### Which of the crystals that contain oxygen meets a target transverse speed of sound?

From a pool of 14 crystals that contain oxygen, one candidate at a time is calculated with SevenNet-l3i5 in SevenNet, with the goal of finding a transverse speed of sound of 3.03 km/s to within 0.06 km/s. The table below gives the volume per atom of each candidate, taken from previous calculations.

```
candidate   structure  volume per atom (Å³)
NaLaHf2O6      P4/mmm                13.831
BaSn2PbO6        Amm2                14.511
Sr2HfNbO6      P4/mmm                13.960
Hf2SiGeO8        C2/m                10.758
Al2CdGeO6          R3                10.017
Zn2SeO           Cmmm                18.198
Hf2SiSnO8         P-1                11.393
TiGe4SnO12         C2                13.673
Mg2AlGa3O8       R-3m                10.533
Mg4CdO5        I4/mmm                10.662
Mg2Si2GeO8       C2/m                10.832
YScAl2O6        P-3m1                11.314
RuGe3O8          Immm                10.079
KBe2BH2O3         R32                12.294
```

Among crystals that contain oxygen, previous calculations show that a larger volume per atom generally accompanies a lower transverse speed of sound. The selection is informed by this correlation. The first candidate, KBe2BH2O3, gives a transverse speed of sound of 4.50 km/s. As this exceeds the target, a crystal with a larger volume per atom is chosen next: Zn2SeO, with 18.198 Å³, which gives 2.06 km/s. With the value too low, a smaller volume per atom is sought, and BaSn2PbO6 (14.511 Å³) is selected. It returns 3.03 km/s. The target is reproduced within the tolerance, and this crystal is accordingly selected.